Goal: an ionisation energy of 4.367 eV, to within 0.100 eV. The candidates are 14 films with (110) faces. PBEsol calculations in VASP are run for one at a time. The band gap of every candidate is known from earlier calculations. Here they are.

<table>
<tr><th>candidate</th><th>crystal structure</th><th>film</th><th>band gap (eV)</th></tr>
<tr><td>In2AsP(110)</td><td>I-42d</td><td>4.2 Å</td><td>1.6</td></tr>
<tr><td>LuNbO4(110)</td><td>I4_1/amd</td><td>7.6 Å</td><td>3.6</td></tr>
<tr><td>Mg3Zn2O5(110)</td><td>I4/mmm</td><td>8.5 Å</td><td>1.8</td></tr>
<tr><td>Ge(110)</td><td>Ia-3</td><td>7.4 Å, H-capped</td><td>0.6</td></tr>
<tr><td>HfC(110)</td><td>zinc blende</td><td>14.1 Å</td><td>0.1</td></tr>
<tr><td>Sn(110)</td><td>Ia-3</td><td>5.6 Å, H-capped</td><td>1.0</td></tr>
<tr><td>CaGeN2(110)</td><td>I-42d</td><td>3.8 Å</td><td>1.6</td></tr>
<tr><td>In2O3(110)</td><td>C2/m</td><td>6.4 Å</td><td>1.3</td></tr>
<tr><td>ZrSnS4(110)</td><td>–</td><td>8 Å, S at the surface</td><td>0.9</td></tr>
<tr><td>Li2GeO3(110)</td><td>Cmc2_1</td><td>14.3 Å</td><td>3.4</td></tr>
<tr><td>CaYAsS(110)</td><td>P4/mmm</td><td>11.4 Å</td><td>0.2</td></tr>
<tr><td>ZnS(110)</td><td>zinc blende</td><td>9.5 Å</td><td>2.4</td></tr>
<tr><td>Sr2SnO4(110)</td><td>Cmce</td><td>13.0 Å</td><td>2.4</td></tr>
<tr><td>PbSe(110)</td><td>rock salt</td><td>8.6 Å</td><td>1.0</td></tr>
</table>

Among films with (110) faces, a larger band gap mostly goes with a higher ionisation energy. Earlier results show this. We use it to pick the next candidate.

Candidate one is Sn(110). Its calculated ionisation energy is 4.778 eV.

The value is above the target. Next is Ge(110), with a smaller band gap of 0.6 eV. It gives 4.447 eV.

Close enough. This is the crystal with a result near 4.367 eV, and no more candidates are needed.